ZnGeN2 (P-6m2): dependence of the volume per atom on pressure

Calculations with PBE+D3(BJ) in GPAW were used to find the pressure that brings the volume per atom of ZnGeN2 (P-6m2) to 12.34 Å³ within 0.02 Å³. Calculations are available only at 0, 0.5, 1 and 1.5 GPa.

At 0 GPa, the first calculation yields 12.68 Å³.

Because pressure lowers the volume per atom and the present value is too high, setting 1 GPa was taken next. It gave 12.46 Å³.

A straight line through the last two runs reaches the target at about 1.55 GPa. The nearest available setting is 1.5 GPa, which gives 12.35 Å³.

This is within the tolerance, and the search ends after three runs.